For Cr (bcc), I searched for the pressure that gives an entropy at 298 K of 21.6 J/(K·mol of atoms) within 0.1 J/(K·mol of atoms), using PET-OMAD-S in UPET 0.3.1. Only 0, 2, 4, 6 and 8 GPa can be run, and nothing in between.

I began at 0 GPa and got 23.0 J/(K·mol of atoms). Result of the first run is too high, and it was taken at the outermost setting. The search therefore continues on the only side left, with 4 GPa, giving 22.3 J/(K·mol of atoms). Fitting a line through the last two results puts the target near 8.0 GPa. I ran the nearest setting, 8 GPa: 21.6 J/(K·mol of atoms). That is close enough to 21.6 J/(K·mol of atoms) to be within the tolerance, so no further runs are needed.